Controlling the volume per atom of In5Au3Sn3Sb (Amm2) with the biaxial strain in the (001) plane

For In5Au3Sn3Sb (Amm2), we look for the biaxial strain in the (001) plane that brings the volume per atom to 26.976 Å³, allowing a tolerance of 0.030 Å³. Each run is a MACE-MPA-0 calculation in MACE. We are restricted here to a fixed set of settings, namely -1.5, -0.75, 0, +0.75 and +1.5 %.

At 0 %, the first calculation yields 27.114 Å³. We know that stretching a crystal usually gives it more volume. With the current value too high, this points to -1.5 % as the next setting, and the run there gives 26.864 Å³.

A linear estimate from the last two runs points to about -0.83 %. The nearest setting we can use is -0.75 %, and it gives 26.986 Å³. That lies close enough to the target of 26.976 Å³, and the search is complete after three runs.